Finding the biaxial strain in the (11-20) plane that gives NiO (R-3m) a chosen in-plane stress

I tried to determine the biaxial strain in the (11-20) plane at which NiO (R-3m) reaches an in-plane stress of −3.6 GPa, allowing a deviation of 0.7 GPa. All runs were done with PBEsol in VASP. Only -2.4, -1.2, +1.2 and +2.4 % could be used as settings in my runs.

The first calculation was at −2.4 %, and the result was −7.8 GPa. Because more stretching needs more tensile stress, and my value was too low, I tried −1.2 % next and obtained −3.8 GPa. Since this lies within the tolerance, I took it as the final result and stopped.